**Search for the biaxial strain in the (001) plane that gives Ta2O5 (Pbam) the wanted volume per atom**

The aim is to find the biaxial strain in the (001) plane at which Ta2O5 (Pbam) has a volume per atom of 17.3 Å³ (within 0.1 Å³), using SevenNet-l3i5 calculations carried out with SevenNet 0.13.0. Only the settings -3, -2, -1 and 0 % were accessible in the calculations.

At 0 %, the initial value is 18.1 Å³. The value obtained so far is too high. Since stretching a crystal usually gives it more volume, the next run uses -2 %, which gives 17.3 Å³. That is close enough to 17.3 Å³, and the search concludes after two runs.